Selecting a crystal from crystals of space group Pa-3 by its shear modulus

To find the crystal among 10 crystals of space group Pa-3 whose shear modulus is 175.36 GPa, within 5.00 GPa, the candidates were calculated one by one with VASP 6.6.1 at the r2SCAN level. From earlier calculations, the volume per atom is available for every candidate, as shown in the following table.

```
candidate	volume per atom (Å³)
PtP2	15.6
SnO2	11.0
PdSe2	20.2
NiP2	13.4
GeO2	8.7
IrO2	9.8
PdP2	15.7
PtAs2	18.1
RuO2	9.5
AlSb	27.1
```

Among crystals of space group Pa-3, previous results suggest that when the volume per atom is larger, the shear modulus is mostly lower, so this relation was used to select candidates. The search begins with AlSb, for which the calculation gives 37.13 GPa. Because the last result is too low, SnO2 was taken next, as its volume per atom of 11.0 Å³ is smaller, and the calculation gives 115.70 GPa. This is too low, so the next candidate should have a smaller volume per atom: GeO2, with a volume per atom of 8.7 Å³, which gives 173.73 GPa. This value is sufficiently close to the target, so this crystal is the one the search was aiming for.